## ZnS (P6_3mc): reaching a set band gap by adjusting biaxial strain in the (0001) plane

For ZnS (P6_3mc), I want to know at which biaxial strain in the (0001) plane the band gap equals 3.23 eV to within 0.01 eV. I run GPAW 26.7.0 with HSE06@PBE at a series of settings to find out. All structures were relaxed beforehand with r2SCAN, and I kept them fixed for the calculations reported here. I have set up calculations at -1.6, -0.8, 0, +0.8 and +1.6 % only. Settings between these values are not possible.

At +1.6 % I get 3.13 eV. First run: extreme setting, value too low. Remaining settings lie on one side. Run at 0 % gives 3.34 eV. From a straight line through the two most recent points, the target should be near +0.84 %. Running at +0.8 %, the closest available setting, gives 3.23 eV. This is within the tolerance, so I stopped the search after three runs.